Search among 11 crystals of space group P3m1 that contain nitrogen for one with a mean nearest-neighbour distance of 1.922 Å, with a tolerance of 0.010 Å. The mean nearest-neighbour distance of each candidate is calculated in turn, with PBEsol in VASP. Known mean atomic mass for all candidates:

| candidate | mean atomic mass (u) |
|---|---|
| TiCrN | 38 |
| TiNbMo2N4 | 49 |
| HfTi4VN6 | 42 |
| In3As2N | 85 |
| MgZnSi2N4 | 25 |
| Ga6AsP2N3 | 50 |
| Ga3In3Sb2N4 | 71 |
| Ga3AlN4 | 37 |
| ZnPbPN | 79 |
| HfMoN | 96 |
| Hf3VC2N2 | 80 |

Among crystals of space group P3m1 that contain nitrogen, a higher mean atomic mass has mostly gone with a larger mean nearest-neighbour distance in earlier results, so the choice is made with that in mind. The search starts with Ga3In3Sb2N4, whose mean nearest-neighbour distance comes out at 2.240 Å. With the value too high, MgZnSi2N4 comes next for its lower mean atomic mass of 25 u, and it gives 1.782 Å. A linear estimate from the last two results places the target near a mean atomic mass of 39 u. The closest remaining candidate is TiCrN (38 u), which gives 1.975 Å. The two most recent results, joined by a straight line, point to a mean atomic mass of roughly 34 u. Ga3AlN4, with 37 u, is the nearest remaining candidate, and its calculation gave 1.924 Å. That matches the target within tolerance, and the search ends with this crystal.